Candidates: 8 crystals of space group P31m. Target minimum direct gap: 0.8 eV, within 0.1 eV. Method: r2SCAN in VASP, one candidate at a time. The structures were relaxed beforehand with PBE. For every candidate, the mean atomic mass is already known:

```
candidate    mean atomic mass (u)
Sc5AlN6                     27.98
AlB5N6                      13.76
Na2SO                       23.51
AlGa2In3N6                  49.58
Li3Al2GaO6                  20.04
Al6As3P2N                   38.55
Na2TeO                      47.39
Al2GaB3P3N3                 24.25
```

Earlier results cover crystals of space group P31m. In these, the minimum direct gap is mostly smaller where the mean atomic mass is higher. The search uses this as a guide.

1. The opening candidate, Al6As3P2N, yields 1.2 eV.
2. The result exceeds the target. So the search moves to a higher mean atomic mass, picking Na2TeO (47.39 u). The result is 1.2 eV.
3. That is too high. The next candidate has a higher mean atomic mass: AlGa2In3N6, at 49.58 u. It gives 0.8 eV.

This is the crystal sought. The search ends.